We have 17 crystals that contain molybdenum to choose from. We want one with a longitudinal speed of sound of 6.93 km/s, give or take 0.09 km/s. Each candidate is calculated in turn with MACE-MPA-0 in MACE. From earlier calculations, each candidate has a known mean nearest-neighbour distance. The table collects them.

| candidate | mean nearest-neighbour distance (Å) |
|---|---|
| NbAlMo (P3m1) | 2.73 |
| Pd4Mo (I4/m) | 2.75 |
| Zr2WMoSi8 (C222) | 2.60 |
| Nb3W2Mo (P3m1) | 2.79 |
| NbMo (Cmmm) | 2.77 |
| TaMo2N3 (R32) | 2.18 |
| InMo4S8 (F-43m) | 2.39 |
| WMo3 (C2/m) | 2.73 |
| NbIr2Mo5 (P-4m2) | 2.56 |
| Zr3Ru2MoSi3 (Amm2) | 2.59 |
| YTaWMo3 (R3m) | 2.83 |
| CrWMo2N4 (P3m1) | 2.13 |
| NbRu4Mo (C2/m) | 2.61 |
| Ti3Al8Mo (Imm2) | 2.70 |
| Cr5Mo3 (P4/mmm) | 2.57 |
| ReMoB2 (P2/c) | 2.06 |
| WMo (Cmme) | 2.73 |

Earlier results give us a rule of thumb for crystals that contain molybdenum. When the mean nearest-neighbour distance is larger, the longitudinal speed of sound is mostly lower. This guides which candidate we try. First candidate: NbMo. Its longitudinal speed of sound is 6.14 km/s. That is too low. So next we pick a crystal with a smaller mean nearest-neighbour distance: NbIr2Mo5, at 2.56 Å. It gives 5.14 km/s. NbIr2Mo5 moved us away from the target. The mean nearest-neighbour distance alone does not decide the result. The search continues. We are below the target. So we look for a smaller mean nearest-neighbour distance. ReMoB2, at 2.06 Å, gives 6.99 km/s. The search is over after three runs: this crystal is the one we were looking for.